### Screening films that contain arsenic by ionisation energy

An ionisation energy of 4.93 eV, within 0.05 eV, is sought among 11 films that contain arsenic. The ionisation energy of each candidate is obtained separately from a PBE calculation in VASP.

Earlier calculations have already provided the band gap of every candidate, summarised in the table that follows.

```
candidate             crystal structure                    film  band gap (eV)
Cd2Si2SbAs3(11-20)                    –  8 Å, Sb at the surface          0.252
Ga4SbAsP2(11-20)                    R3m                   4.1 Å          1.570
AlGaSbAs(11-20)                     R3m                   8.5 Å          0.914
AlGa2InAs4(11-20)                   R3m                   6.2 Å          0.407
Al4GaAs5(11-20)                     R3m                   6.1 Å          0.335
Cd2As2O7(110)                      C2/m                  11.1 Å          1.864
Ga4As3P(010)                         Cm                   8.0 Å          1.121
Al4AsP3(010)                         Cm                   3.9 Å          2.188
Al2Ga3As4P(11-20)                   R3m                   8.1 Å          1.151
Al3Ga3Sb3As2P(10-10)               P31m                  18.8 Å          0.492
AlGa2SbAs2(100)                   I-4m2                   4.2 Å          1.029
```

For films that contain arsenic, earlier calculations indicate that where the band gap is larger, the ionisation energy is mostly higher as well. This trend steers the search. The first candidate is Ga4SbAsP2(11-20), with a calculated ionisation energy of 5.29 eV. To bring the result down, a crystal with a smaller band gap is needed, and Ga4As3P(010), with a band gap of 1.121 eV, gives 5.05 eV. By a linear estimate from the last two results, the target corresponds to a band gap near 0.896 eV. The closest remaining candidate is AlGaSbAs(11-20) (0.914 eV), which yields 4.90 eV. This result lies within the tolerance, and the crystal is the one sought.